This search covers 10 crystals with the wurtzite structure. The target is a minimum optical phonon frequency of 33 cm⁻¹, within 1 cm⁻¹. MACE-MPA-0+D3(BJ) calculations in MACE are run for one candidate at a time.

The following table gives the mean atomic mass of all candidates. These values were available before the search.

```
candidate  mean atomic mass (u)
InSb                     118.29
ZnTe                      96.49
ZnO                       40.69
ZnS                       48.72
AuI                      161.94
AlSb                      74.37
GaSb                      95.74
GaAs                      72.32
ZnSe                      72.18
CdS                       72.23
```

For crystals with the wurtzite structure, earlier results link the mean atomic mass and the minimum optical phonon frequency. Where the mean atomic mass is higher, the minimum optical phonon frequency is mostly lower. This guides the selection.

The first candidate is AlSb. Its minimum optical phonon frequency comes out as 52 cm⁻¹. Too high, so we move to a higher mean atomic mass. The candidate is ZnTe, at 96.49 u. The calculation yields 37 cm⁻¹. This is too high. A crystal with a higher mean atomic mass is next: InSb, with 118.29 u. It gives 32 cm⁻¹. This crystal fulfils the target of 33 cm⁻¹. The search is complete.